The aim is to identify the pressure for which AlN (wurtzite) exhibits a mean nearest-neighbour distance of 1.8856 Å within 0.0010 Å. The calculations employ PBEsol as implemented in Quantum ESPRESSO. The available runs are restricted to settings of 0, 2.5, 5 and 10 GPa.

The first run, at 0 GPa, gives 1.8926 Å.
The value obtained so far is too high. Since pressure usually brings the atoms closer together, the next run used 5 GPa, which gave 1.8777 Å.
A linear estimate from the last two runs gives about 2.3 GPa. The nearest setting that can be used is 2.5 GPa, yielding 1.8850 Å.
With this result inside the tolerance, the search is complete after three runs in total.